Question: which of 13 crystals with the half-Heusler structure has a lattice parameter a of 6.4698 Å, within 0.0400 Å? The lattice parameter a is calculated for one candidate at a time, with PET-OMat-S in UPET.

Known mean atomic masses of the candidates:

| candidate | mean atomic mass (u) |
|---|---|
| MnClF | 36.46 |
| TiCoBi | 105.26 |
| TiPtSn | 120.55 |
| InAuSn | 143.50 |
| LaPtSn | 150.90 |
| InCuAu | 125.11 |
| MgAgSn | 83.63 |
| ScCoTe | 77.16 |
| CoCuPt | 105.85 |
| TaFeSb | 119.52 |
| NiSiGe | 53.14 |
| HfAlCu | 89.67 |
| InPtSn | 142.87 |

Among crystals with the half-Heusler structure, a higher mean atomic mass mostly goes with a larger lattice parameter a, according to earlier results. The choice follows this.

1. For CoCuPt, taken first, the lattice parameter a is 5.6425 Å.
2. The result is below target. Next comes LaPtSn, whose mean atomic mass is higher at 150.90 u, and it gives 6.8929 Å.
3. By a straight-line estimate the target lies at a mean atomic mass of about 135.66 u. Next is InPtSn (142.87 u), the closest left: 6.4918 Å.

It meets the target of 6.4698 Å. This is the crystal sought.